Using PBEsol in VASP 6.6.1, candidates from 12 crystals that contain hafnium are calculated in turn to find a Debye temperature of 395 K, within 20 K.

Known volume per atom of the candidates, taken from earlier calculations:

```
candidate,structure,volume per atom (Å³)
HfRuSi,Pnma,15.483
HfGeSn2O8,P2/m,11.542
HfGeTe,P4/nmm,20.679
HfCu,CsCl type,16.253
HfPtSi,half-Heusler,18.326
HfB,rock salt,13.746
HfNiSi4,R-3m,15.240
Hf3Ti2C5,Immm,11.337
HfTaB4,Immm,9.351
HfSO,P2_13,14.866
HfB2,P6/mmm,9.730
SrHfO3,cubic perovskite,13.743
```

Among crystals that contain hafnium, a larger volume per atom has mostly gone with a lower Debye temperature in earlier results, so that guides which candidate to try.

The search begins with HfTaB4, whose Debye temperature is 696 K. The value lies above the target. A larger volume per atom is called for, and HfRuSi, at 15.483 Å³, gives 383 K. That matches the target of 395 K within the tolerance. Search done after two runs.